Task: find, among 11 crystals that contain strontium, a crystal whose density is 6.38 g/cm³ (tolerance 0.20 g/cm³). Method: PBE, program: VASP, one candidate per run.

The table below gives the known mean atomic mass of each candidate.

| candidate | mean atomic mass (u) |
|---|---|
| Sr2FeOsO6 (P4/mmm) | 51.73 |
| Sr2ZrRuO6 (P4/mbm) | 46.35 |
| Sr2ZrO4 (I4/mmm) | 47.21 |
| SrZrAl2O6 (P4/mmm) | 32.88 |
| CsSrICl2 (P4mm) | 83.67 |
| Sr2CdHg (Heusler) | 122.06 |
| SrCa2F6 (Immm) | 31.31 |
| SrCaFe2Bi4 (P4mm) | 134.41 |
| BaSr2Hf4PbO12 (P4/mmm) | 71.29 |
| BaSrIn4As4 (P-3m1) | 98.39 |
| KSrLaTeO6 (F-43m) | 48.92 |

Among crystals that contain strontium, a higher mean atomic mass has mostly gone with a higher density in earlier results. The search uses this as a guide. We start with Sr2ZrO4. The result is 4.96 g/cm³. To raise the result, BaSr2Hf4PbO12 is taken next, with a higher mean atomic mass of 71.29 u. It gives 8.25 g/cm³. Fitting a straight line to the last two results gives a mean atomic mass of roughly 57.60 u. Of those left, Sr2FeOsO6 (51.73 u) is nearest, and its value is 6.92 g/cm³. Too high, so a lower mean atomic mass is chosen: KSrLaTeO6, at 48.92 u. Result: 5.25 g/cm³. After four runs, the search stops here. The rule and the results so far place the mean atomic mass of the wanted crystal between 48.92 u and 51.73 u. No untried candidate has a mean atomic mass in that range. The closest value came from Sr2FeOsO6, with 6.92 g/cm³.